**Ionisation energy of films with (100) faces: screening for a target value**

One candidate at a time, HSE06@PBE calculations in GPAW are used to find which of 11 films with (100) faces reaches an ionisation energy of 9.96 eV, to within 0.10 eV. Geometries: relaxed earlier with PBE. For reference, the band gap of each candidate, known from previous calculations, is tabulated here.

```
candidate      crystal structure                     film  band gap (eV)
Al3GaO6(100)                   –  12 Å, Ga at the surface          5.288
SiO2(100)               P4_32_12                    5.1 Å          7.459
AlGaS3(100)                 C2/m                    7.6 Å          2.322
SiGe2(100)                  C2/m         18.0 Å, H-capped          1.294
Zn2CdS3(100)               I-4m2                    3.9 Å          3.391
MgTa2O6(100)            P4_2/mnm                    9.5 Å          5.082
Ga2O3(100)                  C2/m                   12.1 Å          3.649
Ga5AsP4(100)                Imm2                    3.9 Å          2.538
CdSnO3(100)                 C2/m                   11.6 Å          2.137
ZrO2(100)                 Pca2_1                   13.3 Å          5.498
Al5As2P3(100)               Imm2                    7.9 Å          2.061
```

In earlier results for films with (100) faces, the ionisation energy is mostly higher where the band gap is larger. This was taken as a guide for the search among films with (100) faces.

The first candidate is Ga5AsP4(100). Its ionisation energy comes out as 5.98 eV. Too low. Next is SiO2(100), whose band gap is larger (7.459 eV). Result: 9.93 eV. With this result the search ends, since this crystal is the one being looked for.